The task is to find, among 11 crystals of space group Cm, one with a mean nearest-neighbour distance of 3.0765 Å ± 0.0400 Å. The candidates are calculated one after another with PET-OMAD-S in UPET 0.3.1.

The mean atomic mass of each candidate is known beforehand. The values are:

| candidate | mean atomic mass (u) |
|---|---|
| Y3AlO6 | 38.97 |
| ScSbTe2S | 90.80 |
| Zn3CdHg4Te8 | 133.23 |
| Pb6Se5S | 139.18 |
| Si9GeSnC | 38.01 |
| V2W2BC3 | 64.55 |
| Si2Ge3Sn | 65.46 |
| Al2Ga2P3N | 37.54 |
| YSc5InN7 | 37.61 |
| Tl2Bi2Te3Se | 161.06 |
| TaNb2N3 | 68.13 |

For crystals of space group Cm, earlier results indicate that a higher mean atomic mass mostly goes with a larger mean nearest-neighbour distance. The search uses this relation.

We start with Si2Ge3Sn, which gives 2.4282 Å. A candidate with a higher mean atomic mass should bring the value up. The next one is Pb6Se5S, whose mean atomic mass is 139.18 u, and it gives 2.9392 Å. Linear estimate from the last two results: the target should lie at a mean atomic mass near 158.99 u. The closest remaining candidate is Tl2Bi2Te3Se, with 161.06 u. Its result is 3.0880 Å. In total three runs were needed, and the crystal found is Tl2Bi2Te3Se, with 3.0880 Å.